# Setting the density of WSiGe (Ibam) with the strain along [010] under uniaxial stress: a worked example

Here is our question. At which strain along [010] under uniaxial stress does the density of WSiGe (Ibam) reach 11.132 g/cm³, within 0.020 g/cm³? We answer it with PBEsol calculations in VASP. Only the following settings can be chosen for a run: -2.4, -1.2, 0, +1.2 and +2.4 %.

We begin at −1.2 %. The first run gives 11.226 g/cm³. The current value is too high. Here the physics helps, since stretching a crystal usually lowers its density. The next setting is therefore +1.2 %. It gives 11.035 g/cm³. Let us use a straight line through the last two results. It suggests about 0.0 %. The closest setting we can run is 0 %. The result there is 11.131 g/cm³. This is within the tolerance. So the search stops here.